The question here is which biaxial strain in the (001) plane sets the density of Fe3O4 (Fd-3m) to 5.02 g/cm³, within 0.01 g/cm³, and we answer it with PBE calculations in VASP 6.6.1. Only the settings -2.4, -1.2, 0, +1.2 and +2.4 % are open to calculation.

A first calculation at +1.2 % gives 4.94 g/cm³. The current result is too low. It is known that stretching a crystal usually lowers its density. The search accordingly steps to 0 %, where the value becomes 4.98 g/cm³. The last two runs, joined by a straight line, point to about -1.2 %. At -1.2 %, the nearest available setting, the result is 5.02 g/cm³. The result meets the target within the tolerance, and the search stops after three runs.